# A survey of crystals of space group Cc in pursuit of a target density

The task is to find, among 11 crystals of space group Cc, one whose density equals 3.7 g/cm³ to within 0.1 g/cm³. Candidates are calculated one after another with MACE-MPA-0, using MACE.

The candidates are listed below together with their mean atomic mass, which is known beforehand.

```
candidate  mean atomic mass (u)
AlGa2N3                   34.74
Mg2SiSnO6                 29.14
YMg2PO6                   26.45
Zn3BeTe4                  89.44
Zn4GeS6                   47.86
Na4SnO3                   32.33
Mg4Se3S                   45.77
In2PbO4                   71.55
Nb2AsP                    72.93
Na4GeO3                   26.57
Na4PbO3                   43.39
```

The choice of candidates is guided by a trend seen in earlier results for crystals of space group Cc, in which a higher mean atomic mass is mostly accompanied by a higher density.

The first calculation, for Mg4Se3S, yields 2.9 g/cm³. The last result lies below the target, which points to a crystal with a higher mean atomic mass. Zn4GeS6, at 47.86 u, produces 3.8 g/cm³. This crystal is therefore the one sought, and the search ends here.